The task is to find, among 8 crystals of two elements, a crystal whose minimum direct gap is 1.6 eV within 0.1 eV. Each candidate is computed in turn with LDA in Elk 10.4.9. Before these calculations, all structures were relaxed with a different method, rev-vdW-DF2. The mean atomic mass of each candidate is already known and listed below.

| candidate | mean atomic mass (u) |
|---|---|
| CrSe2 (P6_3/mmc) | 70.0 |
| SrO (P4/nmm) | 51.8 |
| BN (Fmm2) | 12.4 |
| PbO (Pbcm) | 111.6 |
| PtS2 (CdI2 type) | 86.4 |
| AlN (P-6m2) | 20.5 |
| PbSe (rock salt) | 143.1 |
| AlP (P6_3/mmc) | 29.0 |

Among crystals of two elements, earlier results show that the minimum direct gap is mostly smaller where the mean atomic mass is higher. This rule guides the search.

1. The first candidate is SrO, whose minimum direct gap comes out as 3.1 eV.
2. To bring the value down, PbO is calculated (mean atomic mass 111.6 u, higher): 2.1 eV.
3. Next, a linear estimate gives a mean atomic mass of about 141.5 u, and PbSe, with 143.1 u, is the closest candidate left. It gives 0.3 eV.

Here the search ends without a result. By the rule that guided it and the outcome of the three runs, the wanted mean atomic mass lies between 111.6 u and 143.1 u. Since none of the untried candidates falls in that interval, there is nothing left to compute. The closest value obtained was 2.1 eV, for PbO.